This page records a search among 12 crystals of space group Immm for a volume per atom of 13.56 Å³, within 0.50 Å³. Each candidate is calculated in turn with PBE in VASP 6.6.1. Already available for all candidates is the mean atomic mass, as listed below.

| candidate | mean atomic mass (u) |
|---|---|
| Ni2Ru3 | 84.12 |
| Nb2CrN3 | 46.64 |
| Lu2InN3 | 84.46 |
| Hf2SnSe6 | 105.50 |
| YAl4N5 | 26.69 |
| WSiGe2O8 | 40.43 |
| Li2TiO3 | 18.29 |
| Lu6InCo2 | 142.50 |
| Ti5C2N3 | 30.54 |
| Er3Zn10Co | 86.75 |
| TiNbSi2 | 49.24 |
| ScGa6Fe6 | 61.41 |

Earlier results for crystals of space group Immm show that those with a higher mean atomic mass mostly have a larger volume per atom. This was used to guide the choice of candidates.

1. The first candidate is Lu6InCo2, for which 23.43 Å³ is obtained.
2. The result is above the target. Ni2Ru3, whose mean atomic mass is lower (84.12 u), is calculated next, and 12.76 Å³ is obtained.
3. Following a straight line through the last two results, a mean atomic mass of about 88.50 u should fit. Er3Zn10Co, with 86.75 u, is the nearest remaining and gives 17.27 Å³.
4. With the result above the target, Lu2InN3 is calculated next, as its mean atomic mass of 84.46 u is lower. This yields 13.31 Å³.

The search is complete at this point. The crystal sought is this one, found after four runs.